Search among 14 antimony-doped crystals for a substitution energy of 1.17 eV, within 0.08 eV. Each substitution energy is calculated separately, with MACE-MPA-0+D3(BJ) in MACE.

From earlier calculations, the change in volume per atom is known for every candidate. It is listed below.

| candidate | crystal structure | defect | change in volume (%) |
|---|---|---|---|
| Zn2CdTeS2 | P3m1 | Sb-doped, cell of 36 atoms | 1.275 |
| MoS2 | R3m | Sb-doped, cell of 48 atoms | 0.957 |
| ZnHgTeS | Pmm2 | Sb-doped, cell of 32 atoms | -0.704 |
| WSeS | P-6m2 | Sb-doped, cell of 36 atoms | 1.395 |
| ZnS | R3m | Sb-doped, cell of 24 atoms | 2.733 |
| TiSn3Se8 | P-3m1 | Sb-doped, cell of 36 atoms | -0.050 |
| GaTlSeS | P3m1 | Sb-doped, cell of 32 atoms | 0.654 |
| ZnCdSeS | P3m1 | Sb-doped, cell of 32 atoms | 0.733 |
| Ga2In2TeSe3 | P3m1 | Sb-doped, cell of 32 atoms | 0.447 |
| Ba2ZrSnO6 | Fm-3m | Sb-doped, cell of 40 atoms | -0.198 |
| Ga4As3P | P-43m | Sb-doped, cell of 32 atoms | 2.101 |
| GeSnS4 | P3m1 | Sb-doped, cell of 24 atoms | -0.150 |
| PbTiO3 | P4mm | Sb-doped, cell of 40 atoms | 0.007 |
| WMo3Se2S6 | P3m1 | Sb-doped, cell of 36 atoms | 0.400 |

In antimony-doped crystals, the substitution energy is mostly higher where the change in volume per atom is larger. Earlier results show this, and we use it to choose.

First candidate: Sb-doped WMo3Se2S6, giving 1.54 eV. The last result is too high. So a crystal with a smaller change in volume per atom is next: Sb-doped TiSn3Se8, with -0.050 %. It gives 0.62 eV. From the last two results, a straight line gives a change in volume per atom of about 0.219 %. The candidate Sb-doped PbTiO3, at 0.007 %, is nearest. It gives 0.69 eV. The search ends without a match. The results so far and the search rule place the wanted change in volume per atom between 0.007 % and 0.400 %. No untried candidate has a change in volume per atom in that range. The closest result was that of Sb-doped WMo3Se2S6, at 1.54 eV.